A refractive index at 589 nm with excitons target and a screen of crystals that contain nitrogen

The question is which of 9 crystals that contain nitrogen has a refractive index at 589 nm with excitons of 2.2, within 0.1. The refractive index at 589 nm with excitons is calculated with HSE06+BSE in VASP 6.6.1, one candidate at a time. Structures came from an earlier relaxation with r2SCAN. The mean atomic mass is already known for every candidate, as listed below.

| candidate | structure | mean atomic mass (u) |
|---|---|---|
| ZrZnN2 | P3m1 | 46.15 |
| Sc2Al3InN6 | P-3m1 | 30.81 |
| HfGe5N8 | I-4 | 46.69 |
| MgCN2 | P6_3/mmc | 16.08 |
| Y2AlGaN4 | P3m1 | 41.32 |
| AlBN2 | Pmc2_1 | 16.45 |
| Sc2AlGaN4 | P3m1 | 30.33 |
| AlN | R3m | 20.49 |
| CaCN2 | P6_3/mmc | 20.03 |

Among crystals that contain nitrogen, a higher mean atomic mass mostly goes with a higher refractive index at 589 nm with excitons, at least in earlier results. That is a useful guide here.

1. I began with Sc2AlGaN4 and got a refractive index at 589 nm with excitons of 2.5.
2. Since the result is above the target, I picked AlN, with a lower mean atomic mass of 20.49 u, and got 2.2.

With that, the search is over, since this crystal meets the target within tolerance.